This section finds the biaxial strain in the (0001) plane at which the band gap of Li7NbO6 (R3) comes to 5.831 eV, within 0.006 eV, using calculations with HSE06@PBE in GPAW 26.7.0. The calculations start from structures that had already been relaxed with PBEsol. Calculations are available only at -2, -1, 0, +1 and +2 %.

The calculation at −1 %, the first in the series, gives 5.850 eV. As the value exceeds the target and the direction is not yet known, the next run is at −2 %. It gives 5.881 eV.

The last two runs, joined by a straight line, point to about −0.4 %. The nearest setting on offer is 0 %. It gives 5.820 eV. The settings −1 % and 0 % are neighbours, and the target of 5.831 eV lies between their results, yet neither result falls within the tolerance. The closer of the two is 0 %, with 5.820 eV. A straight line between the two results would reach the target at about −0.4 %.